For Ti (hcp), the question was at which biaxial strain in the (10-10) plane its volume per atom would equal 17.139 Å³, to within 0.050 Å³. Runs with TM in VASP 6.6.1 were made to answer it. Runs could be performed only at -2.4, -1.2, 0, +1.2 and +2.4 %.

A first run was made at -2.4 % and gave 16.684 Å³.

The result up to this point had been too low. As stretching a crystal usually gives it more volume, 0 % lay on the side that should correct this, and it gave 17.140 Å³.

Since this fell within the tolerance, the search stopped after two runs.

Interpolating between the runs, exactly 17.139 Å³ would have been reached at about -0.01 %.